## Tuning the maximum zone-centre phonon frequency without LO shift of AlCu3 (P4/mmm) through the strain along [001] under uniaxial stress

For AlCu3 (P4/mmm), we look for the strain along [001] under uniaxial stress that brings the maximum zone-centre phonon frequency without LO shift to 309.2 cm⁻¹, allowing a deviation of 0.5 cm⁻¹, and we do so by running EAM calculations in LAMMPS 22 Jul 2025. We should keep in mind that runs are possible only at -4.5, -3, -1.5 and 0 %.

The search opens with a run at 0 %, which gives 308.3 cm⁻¹. A value that is too low at an end of the range tells us which way to go, since settings exist on one side only. The next step is -3 %, and this run gives 313.7 cm⁻¹. The target now lies between the results at -3 % and 0 %, so we try -1.5 %, which lies between them. It gives 310.6 cm⁻¹. Between the neighbouring settings -1.5 % and 0 % the result passes through the target of 309.2 cm⁻¹, but neither of them lands within the tolerance. The best we can offer is 0 %, at 308.3 cm⁻¹. A straight line through the two results suggests that the target corresponds to roughly -0.6 %.